Screening crystals of space group P4mm for a chosen minimum direct gap

Among 9 crystals of space group P4mm, we seek one whose minimum direct gap is 3.82 eV, to within 0.10 eV. Each candidate is calculated in turn with HSEsol, using the unnamed code. All structures entered the calculations in the form obtained from an earlier relaxation with PBE.

The mean atomic mass of each candidate is already known and is listed below.

```
candidate  mean atomic mass (u)
KSc2TaO6                     41
SrTiO3                       37
InBiO2                       89
CaTiO3                       27
KLa2TaO6                     59
KTaAl2O6                     37
KTaBi2O6                     73
PbTiO3                       61
AgBiO2                       87
```

Among crystals of space group P4mm, a higher mean atomic mass has mostly gone together with a smaller minimum direct gap in earlier results. We use this tendency to choose among the candidates.

We begin with AgBiO2, for which the calculation gives 1.54 eV. The value lies below the target, which points to a crystal with a lower mean atomic mass. For KSc2TaO6, with 41 u, the result is 3.68 eV. This is too low, so a crystal with a lower mean atomic mass is taken next: SrTiO3, with a mean atomic mass of 37 u. It gives 3.80 eV. For SrTiO3 we obtain 3.80 eV, which satisfies the condition. This concludes the search after three runs.